### Finding the biaxial strain in the (111) plane at which ZrNi5 (F-43m) reaches a wanted volume per atom

Using VASP 6.6.1 with PBE, we search for the biaxial strain in the (111) plane at which the volume per atom of ZrNi5 (F-43m) equals 12.9 Å³, allowing 0.1 Å³. Runs can be performed at -1.2, 0, +1.2 and +2.4 %, but not at any intermediate setting.

The first calculation, at 0 %, yields 12.6 Å³. So far the value is too low. We know that stretching a crystal usually gives it more volume, so the search continues with +1.2 % and obtains 12.7 Å³.

The last step went the right way but not far enough, so we go on to +2.4 %, which gives 12.9 Å³. This is within the tolerance, so the search ends here after three runs.